Question: at which strain along [001] under uniaxial stress does the density of Ba2NbVO6 (P4/mmm) reach 6.60 g/cm³, within 0.01 g/cm³? We answer this with PBEsol calculations in VASP 6.6.1. Only the settings -1.5, -0.75, 0, +0.75 and +1.5 % are available for runs.

Run 1 is at -0.75 % and gives 6.62 g/cm³.

The last result is too high. The relevant physics is that stretching a crystal usually lowers its density. 0 % lies on the side this suggests. Its result is 6.59 g/cm³.

That is close enough to 6.60 g/cm³. We stop after two runs.